We seek, among 12 crystals of space group R3, a crystal whose band gap equals 2.527 eV to within 0.200 eV, calculating the band gap of each candidate in turn with VASP using r2SCAN. The geometries entering these calculations stem from an earlier relaxation with PBE. Each candidate's mean atomic mass, known from the outset, is collected in the table that follows.

\begin{tabular}{lr}
\hline
candidate & mean atomic mass (u) \\
\hline
Y3ScO6 & 40.77 \\
CoNi3Sn4 & 88.73 \\
Na3VH6O7 & 14.00 \\
Cr2BiPO6 & 43.99 \\
Si5SnC6 & 27.60 \\
SrSc2SnO6 & 39.22 \\
Na3NbH6O7 & 16.47 \\
Li2MoSnO6 & 32.45 \\
Na3TaH6O7 & 21.64 \\
Co3PdSi3Ge & 55.01 \\
YSc3O6 & 31.98 \\
MgHf2CdO6 & 58.97 \\
\hline
\end{tabular}

Earlier results for crystals of space group R3 point to a common trend: where the mean atomic mass is higher, the band gap is mostly smaller. This relation guided the choice of candidates. Na3NbH6O7 is taken as the first candidate and yields 5.053 eV. The value lies above the target, which points to a candidate whose mean atomic mass is higher. For Cr2BiPO6, with 43.99 u, the result is 1.120 eV. Drawing a straight line through the two most recent results places the target at a mean atomic mass of roughly 34.14 u, which leads to Li2MoSnO6 (32.45 u) and a result of 2.447 eV. This value matches the target of 2.527 eV within the tolerance, so this crystal is the one sought.